**Search over strain along [1-100] under uniaxial stress for a target uniaxial stress of MgZnO2 (R-3m)**

At which strain along [1-100] under uniaxial stress does the uniaxial stress of MgZnO2 (R-3m) come to 2.6 GPa, within 0.5 GPa? I used PBE calculations in SIESTA 5.4.2 to find out. Only the settings -2, -1, +1 and +2 % are open to calculation here.

I started at +2 %, which gives 4.4 GPa.

So far the value is too high. Since more stretching needs more tensile stress, I moved to +1 %, which gives 2.6 GPa.

With this result the search is finished, after two runs in total.